Problem: find the biaxial strain in the (001) plane for which the Fermi velocity of MnFe2Co (P2/m) equals 3.849 ×10⁵ m/s within a tolerance of 0.030 ×10⁵ m/s. Calculations use r2SCAN in the unnamed code. These calculations start from structures relaxed with PBE. Consider only -2, -1, 0, +1 and +2 %, since runs at any other setting are not possible here.

The run at 0 % returns 3.650 ×10⁵ m/s. The value is below the target, and a single point gives no direction. We therefore try +1 %, which gives 3.767 ×10⁵ m/s. Drawing a straight line through the last two results puts the target near +1.7 %. The closest setting available is +2 %. It gives 3.858 ×10⁵ m/s. This meets the target of 3.849 ×10⁵ m/s within the tolerance. The search ends after three runs.